**Choosing the thickness of a film with (001) faces for a set minimum direct gap in BaSe (rock salt)**

The task is to find the thickness of a film with (001) faces at which BaSe (rock salt) has a minimum direct gap of 1.574 eV, within 0.010 eV. The calculations use PBEsol+SOC in GPAW. Before these calculations, all crystal structures had been relaxed with PBEsol. The available settings are limited to 6.6, 9.8, 13.1 and 16.4 Å.

The first run, at 6.6 Å, gives 1.837 eV.

The first run used a setting at one end of the range. Its value was too high. Only settings on one side remain. The next run uses 9.8 Å. It gives 1.652 eV.

The last step went the right way, but not far enough. The next run goes further, to 16.4 Å. It gives 1.579 eV.

This meets the target of 1.574 eV. The search took three runs.

Each run above appears in the table below. The rows follow the order of the runs.

\begin{tabular}{lr}
\hline
thickness (Å) & minimum direct gap (eV) \\
\hline
6.6 & 1.837 \\
9.8 & 1.652 \\
16.4 & 1.579 \\
\hline
\end{tabular}